# Finding a crystal with a wanted mean nearest-neighbour distance among crystals that contain bismuth

In this example, the question is which of 8 crystals that contain bismuth has a mean nearest-neighbour distance of 2.6695 Å, within 0.0400 Å. We calculate the mean nearest-neighbour distance for one candidate at a time, using PBEsol in VASP.

We already know the mean atomic mass of all candidates. It is listed below.

```
candidate,structure,mean atomic mass (u)
NaBiTe2,R-3m,121.8
SnBiSbTe4,I-4m2,137.1
GaInBiAs,Pmm2,117.1
Ag3BiSe4,C2/m,106.1
LuPtBi,P-43m,193.0
Bi2Te3,R-3m,160.2
Ba2BiPO6,Fm-3m,61.1
FeNiBi2O6,R3,62.8
```

Since earlier results for crystals that contain bismuth show that a higher mean atomic mass mostly comes with a larger mean nearest-neighbour distance, the mean atomic mass gives us a hint about where to look.

As a first try, SnBiSbTe4 gives 3.0698 Å.

Because the result is too high, we choose Ag3BiSe4, whose mean atomic mass of 106.1 u is lower. Its result is 2.6602 Å.

This is the crystal we were looking for, so the search is finished.